At what pressure does NiCu2Ag3Sn2 (R3m) have a lattice parameter a of 4.4202 Å, within 0.0070 Å? LDA runs in CP2K 2026.2 are used to find out. Runs are possible only at 0, 4, 8, 12 and 16 GPa.

Run one: 4 GPa, giving 4.3853 Å. Current value: too low. It is known that pressure usually shortens the lattice parameters. Accordingly, 0 GPa comes next and gives 4.4238 Å. That is within the tolerance of the target, so the search ends. Between the runs, exactly 4.4202 Å would fall near 0.37 GPa.